We search 15 crystals that contain platinum for one with a mean nearest-neighbour distance of 2.71 Å within 0.02 Å, calculating mean nearest-neighbour distance with PBEsol in the unnamed code for one candidate at a time.

The mean atomic mass of each candidate is known beforehand and listed below.

```
candidate              mean atomic mass (u)
Cs4PdPt (R-3m)                       138.86
Sc4Pd3PtSb4 (P-43m)                   98.43
Ni2Pt2Si3Ge (Pm)                      83.05
CoPd6Pt (R-3m)                       111.57
Al3Pt (P6_3/mmc)                      69.01
ScAu7Pt (Imm2)                       179.87
PdPtTe4 (P-3m1)                      135.32
Ti2Al2NiCu2Pt (P-4m2)                 66.32
Ti4NiPt3Ge4 (P-43m)                   93.83
NiPt3Si4Ge4 (P4/mmm)                  87.23
SrGa3Pt (I4mm)                        98.37
Co3PtSi4 (Amm2)                       60.53
YPt6B2 (P6/mmm)                      142.33
TiAlPt2 (P4mm)                       116.25
Al8Ag3Au4Pt (P1)                      95.15
```

The selection is guided by earlier results for crystals that contain platinum: in these, mean atomic mass and mean nearest-neighbour distance mostly increase together.

1. Initial candidate: CoPd6Pt, with 2.61 Å.
2. The value falls short of the target. TiAlPt2, whose mean atomic mass is higher at 116.25 u, is calculated next. It gives 2.58 Å.
3. The result for TiAlPt2 moved away from the target, contrary to the rule of thumb, indicating that mean atomic mass is not the only factor. Since the value is below the target, a candidate with a higher mean atomic mass is chosen: PdPtTe4, at 135.32 u. Its result is 2.70 Å.

With this result, the crystal matching the target of 2.71 Å is found.